Calculations with PBE in VASP were used to find the biaxial strain in the (0001) plane giving Mg2Zn3Cd2O7 (R3m) an in-plane stress of -2.522 GPa, within 0.400 GPa. Runs were possible only at the following settings: -2.4, -1.2, +1.2 and +2.4 %.

A first run at +2.4 % gave 4.201 GPa. The next setting, +1.2 %, was chosen on the side indicated by the fact that more stretching needs more tensile stress, as the value so far was too high. It gave 2.161 GPa.

A straight line through the last two runs reached the target at about -1.6 %. The nearest setting available, -1.2 %, gave -2.301 GPa. That met the target of -2.522 GPa within the tolerance, so the search stopped.